Which of the crystals of space group Pmm2 has the wanted band gap

Among 9 crystals of space group Pmm2, which one has a band gap of 0.368 eV, within 0.030 eV? Calculations with PBEsol in SIESTA 5.4.2 check one candidate at a time.

Earlier calculations give the formation energy of each candidate. The table lists them.

```
candidate  formation energy (eV/atom)
AgAu2Sn                       -0.0836
Li2TaNbO6                     -2.6969
HfMoSi2                       -0.4079
Sr3SbP                        -0.9180
YScAl2N4                      -1.7091
Ba2ScNbO6                     -3.3999
GaAg6Bi                        0.0945
Ba3SbP                        -0.8874
KGaSeO                        -1.2371
```

We choose by formation energy. For crystals of space group Pmm2, a higher formation energy has mostly gone with a smaller band gap. The calculation for HfMoSi2 comes first. It gives a band gap of 0.000 eV. This is too low, so we need a lower formation energy. KGaSeO has -1.2371 eV/atom. Its result is 0.000 eV. Below the target. The next candidate, YScAl2N4, has a lower formation energy of -1.7091 eV/atom. It gives 0.706 eV. Step back over the results. The rule and the values so far bound the formation energy from -1.7091 eV/atom to -1.2371 eV/atom. No untried candidate fits inside these bounds. Best value reached: 0.706 eV, for YScAl2N4. Runs made in total: three runs.